The uniaxial stress of MgO (rock salt) depends on the strain along [110] under uniaxial stress. Target: 3.895 GPa, tolerance 0.400 GPa. Each run is a rigid-ion Morse calculation in LAMMPS. The calculations cover -1.5, -0.75, +0.75 and +1.5 %. No other settings are available.

The first run is at +0.75 %. It gives 1.873 GPa.

The value so far is too low. Since more stretching needs more tensile stress, the next setting is +1.5 %. It gives 3.661 GPa.

This falls within the tolerance, and the search is done.